## Among crystals that contain germanium, a crystal with a given volume per atom

Here 11 crystals that contain germanium are searched for a volume per atom of 27.89 Å³, within 0.50 Å³, with one candidate at a time calculated by MACE-MPA-0 in MACE.

The following table gives the known mean atomic mass of each candidate.

```
candidate,structure,mean atomic mass (u)
Sr2MnGeO6,P-3m1,39.88
Pd2Ru3Si3Ge2,Cmmm,74.56
Mg3CdGe4O8,Pm,37.74
Ti2Co3Si3Ge,Amm2,47.71
Al4GeO8,C2/m,23.73
Cu5Ge2,R-3m,66.14
Mg2GeSnO6,Cm,33.59
Si5Ge5Sn2,Pm,61.75
GeBi2Te2S2,R-3m,115.70
Ge4Te3S,Pm-3m,88.17
SiGe5N8,Pm,35.95
```

Among crystals that contain germanium, a higher mean atomic mass has mostly gone with a larger volume per atom in earlier results, and this guides the search.

First comes Sr2MnGeO6, with a volume per atom of 13.03 Å³.

With the result below the target, GeBi2Te2S2 is chosen for its higher mean atomic mass of 115.70 u. It gives 28.02 Å³.

Since this is within the tolerance of the target value, this crystal is the one that was looked for, found after two runs.